Using GPAW at the PBE+D3 level, we searched for the biaxial strain in the (11-20) plane giving Al3SbAs2 (P3m1) a volume per atom of 24.712 Å³, within 0.070 Å³. Calculations can only be run at the following settings: -4.5, -3, -1.5 and 0 %.

A first calculation at −4.5 % yields 23.765 Å³.
At this stage the value is too low. Given that stretching a crystal usually gives it more volume, the next setting is −3 %, at 24.219 Å³.
The last two points, joined by a straight line, meet the target at about −1.4 %. We used −1.5 %, the nearest setting, which gives 24.701 Å³.
That is within the tolerance of the target, so the search stops here.